Searching films that contain tin for a target electron affinity

Here the task is to find, among 9 films that contain tin, a crystal with an electron affinity of 4.489 eV, within 0.100 eV. The electron affinity is calculated in the unnamed code with HSE06, candidate by candidate. The crystal structures had been relaxed beforehand with PBE.

For each candidate the band gap is already known from earlier work of this kind and appears in the table that follows.

| candidate | crystal structure | film | band gap (eV) |
|---|---|---|---|
| RbTlSnF6(11-20) | P3m1 | 9.3 Å | 6.19 |
| MgSnO3(11-20) | R-3 | 5.3 Å | 3.49 |
| Sn4PbTe2S3(11-20) | R3m | 8.6 Å | 1.42 |
| HfSnO4(010) | Cmmm | 13.8 Å | 3.35 |
| Mg2SnO4(100) | Pbam | 7.8 Å | 3.21 |
| Sr2HfSnO6(100) | I4/m | 5.8 Å | 4.29 |
| Mg2TiSnO6(0001) | – | 9 Å, Sn at the surface | 3.59 |
| SnO2(100) | P4_2/nmc | 7.2 Å | 1.62 |
| ZnSnN2(100) | Pca2_1 | 14.8 Å | 0.65 |

Since earlier results for films that contain tin mostly pair a larger band gap with a smaller electron affinity, the candidates are chosen accordingly. The search starts with Mg2TiSnO6(0001), which gives 3.037 eV. To raise the value, a crystal with a smaller band gap is needed. SnO2(100), with 1.62 eV, gives 6.105 eV. A straight line through the last two results puts the target at a band gap of about 2.66 eV. Among the crystals left, Mg2SnO4(100) comes nearest, with 3.21 eV, and it gives 4.456 eV. It is thus the crystal that was looked for.